# Tuning the volume per atom of AgInTe2 (P-4m2) by pressure

The aim was to find the pressure at which AgInTe2 (P-4m2) attained a volume per atom of 33.8 Å³ within 0.1 Å³. Calculations were performed with PBE in VASP. Only the settings 0, 0.5, 1 and 1.5 GPa were available for the calculations.

The starting point was 0 GPa, with a result of 35.0 Å³. The value obtained so far was too high. Since pressure lowers the volume per atom, the search moved to 1 GPa, which gave 34.1 Å³. Drawing a straight line through the last two points gave an estimate of about 1.33 GPa. The nearest available setting was 1.5 GPa, which gave 33.8 Å³. The target of 33.8 Å³ was thus met within the tolerance, and no further runs were made.